Searching crystals of three elements for a target maximum zone-centre phonon frequency without LO shift

The task is to find, among 12 crystals of three elements, a crystal whose maximum zone-centre phonon frequency without LO shift is 219 cm⁻¹ within 20 cm⁻¹. Each candidate is calculated in turn with PBEsol, using the unnamed code.

Before the search, the mean nearest-neighbour distance of each candidate is known from previous calculations, as listed below.

```
candidate         structure  mean nearest-neighbour distance (Å)
Rb2PbO3                Cmcm                                2.316
Ta2Al5Ag             P4/mmm                                2.747
Cu3SbSe4              I-42m                                2.405
AlBP2                   R3m                                2.076
NbCo6W                P-6m2                                2.455
Pd2BC2               I4/mmm                                1.714
K4PbP2                 R-3m                                3.032
TaNb4Ru5               C2/m                                2.631
CaVO3      cubic perovskite                                2.033
TaNbSi2               P-6m2                                2.476
HfW2C3                P-3m1                                2.193
BaTiO3     cubic perovskite                                2.149
```

The choice of candidate rests on a trend from earlier results for crystals of three elements. Those with a larger mean nearest-neighbour distance mostly show a lower maximum zone-centre phonon frequency without LO shift.

Starting with Ta2Al5Ag, the maximum zone-centre phonon frequency without LO shift comes out as 321 cm⁻¹.

The value exceeds the target. A crystal with a larger mean nearest-neighbour distance is next, K4PbP2 with 3.032 Å, and it gives 225 cm⁻¹.

Its value matches the target of 219 cm⁻¹ within the tolerance, so this is the crystal we were looking for.